The question for this entry: which of 10 crystals that contain silicon has an effective hole mass of 2.08 mₑ, within 0.08 mₑ? We calculate the effective hole mass with r2SCAN in GPAW 26.7.0, one candidate at a time.

The table below lists the minimum direct gap of each candidate, taken from earlier calculations.

```
candidate     structure  minimum direct gap (eV)
MgCu2SiSe4       Pmn2_1                      1.3
MgZnSiO4           Imma                      4.0
Mg2SiGeN4            Pc                      4.4
SiSn        zinc blende                      1.0
Si3Ge2O10          Imm2                      5.5
Si11Ge               Cm                      0.8
Hf2SiGeO8         I-4m2                      5.7
CdSiAs2           I-42d                      1.1
Si9Ge               I-4                      1.5
HfSi2GeO8           P-1                      3.5
```

Earlier results tell us that for crystals that contain silicon, the effective hole mass is mostly larger when the minimum direct gap is larger. That guides the choice here.

Our first calculation is for Si9Ge: 0.21 mₑ. Since we fell short, we look for a larger minimum direct gap. Hf2SiGeO8, at 5.7 eV, gives 2.61 mₑ. A linear estimate from the last two results points to a minimum direct gap of about 4.8 eV. The closest remaining candidate is Mg2SiGeN4, at 4.4 eV. It gives 1.66 mₑ. A straight line through the last two results puts the target at a minimum direct gap of about 5.0 eV. Of the candidates left, Si3Ge2O10 comes nearest (5.5 eV), and it gives 2.07 mₑ. That is within the tolerance, so this is the crystal we were looking for.